There are 14 crystals of three elements to choose from. We look for one with a maximum zone-centre phonon frequency without LO shift of 149.93 cm⁻¹, within 30.00 cm⁻¹, calculating one candidate at a time with SevenNet-l3i5 in SevenNet 0.13.0. For each candidate, the mean nearest-neighbour distance is already known from previous calculations. The table below shows these values.

<table>
<tr><th>candidate</th><th>mean nearest-neighbour distance (Å)</th></tr>
<tr><td>Ca2Nb2O7 (Cmc2_1)</td><td>2.0065</td></tr>
<tr><td>VGaC2 (P6_3mc)</td><td>1.9228</td></tr>
<tr><td>AlInMo6 (Pm-3)</td><td>2.5328</td></tr>
<tr><td>InCu3O2 (R-3m)</td><td>1.9457</td></tr>
<tr><td>In5As4P (R3m)</td><td>2.6475</td></tr>
<tr><td>NiSiGe (P6_3/mmc)</td><td>2.5278</td></tr>
<tr><td>LaAs3O9 (C222_1)</td><td>1.7546</td></tr>
<tr><td>BaPbF4 (R-3m)</td><td>2.6176</td></tr>
<tr><td>TiTaC (P3m1)</td><td>2.1434</td></tr>
<tr><td>AuPd2Sn (Ama2)</td><td>2.8131</td></tr>
<tr><td>YSc2N3 (I4/mmm)</td><td>2.2376</td></tr>
<tr><td>Zr4SeS7 (R3m)</td><td>2.5925</td></tr>
<tr><td>La3InO (Pm-3m)</td><td>2.7689</td></tr>
<tr><td>InAuO (P4/mmm)</td><td>2.3368</td></tr>
</table>

Among crystals of three elements, a larger mean nearest-neighbour distance has in earlier results mostly gone together with a lower maximum zone-centre phonon frequency without LO shift. The search draws on this tendency.

A first calculation for VGaC2 gives a maximum zone-centre phonon frequency without LO shift of 811.87 cm⁻¹. Too high a result points to a crystal with a larger mean nearest-neighbour distance. The choice is AuPd2Sn, with 2.8131 Å. It yields 157.33 cm⁻¹. The result falls within the tolerance around the target. This crystal is therefore the one looked for, found after two runs.